### Search among point defects in crystals that contain magnesium for a given substitution energy

Task: among 12 point defects in crystals that contain magnesium, find one with a substitution energy of 4.3 eV (tolerance 0.2 eV). Method: HSE06, in the unnamed code, one candidate per run.

Values of change in volume per atom from earlier calculations are as follows.

\begin{tabular}{lrrr}
\hline
candidate & crystal structure & defect & change in volume (\%) \\
\hline
La2MgHfO6 & P2\_1/c & N-doped, cell of 40 atoms & 0.5 \\
MgWO4 & P2/c & S-doped, cell of 24 atoms & 9.8 \\
MgCu2O3 & Pmmn & C-doped, cell of 48 atoms & 0.3 \\
MgCu2SiS4 & Pmn2\_1 & B-doped, cell of 32 atoms & -2.5 \\
Mg2SiO4 & P-3m1 & Ga-doped, cell of 42 atoms & 1.2 \\
MgTe & wurtzite & Ti-doped, cell of 48 atoms & 0.2 \\
Mg2Zn2HgSe5 & I-4m2 & As-doped, cell of 50 atoms & 0.3 \\
MgSiO3 & C2/c & Bi-doped, cell of 40 atoms & 6.0 \\
MgPt5P & P4/mmm & Ag-doped, cell of 28 atoms & 0.7 \\
Mg2CdSeS2 & Cmc2\_1 & Sb-doped, cell of 36 atoms & 1.8 \\
MgSiN2 & Pna2\_1 & Ge-doped, cell of 32 atoms & 6.1 \\
MgMoO4 & C2/m & Ta-doped, cell of 24 atoms & 1.1 \\
\hline
\end{tabular}

In earlier results for point defects in crystals that contain magnesium, the substitution energy is mostly higher where the change in volume per atom is larger. This is used to select among the candidates.

1. First candidate: Ti-doped MgTe, with a substitution energy of 0.8 eV.
2. Too low, so a crystal with a larger change in volume per atom is next: Bi-doped MgSiO3, with change in volume per atom 6.0 %. It gives 8.2 eV.
3. Estimate (straight line, last two results): change in volume per atom of 2.9 %. Remaining candidate closest to it: Sb-doped Mg2CdSeS2, 1.8 %. Result: 4.5 eV.

This meets the target of 4.3 eV, so the search ends with this crystal.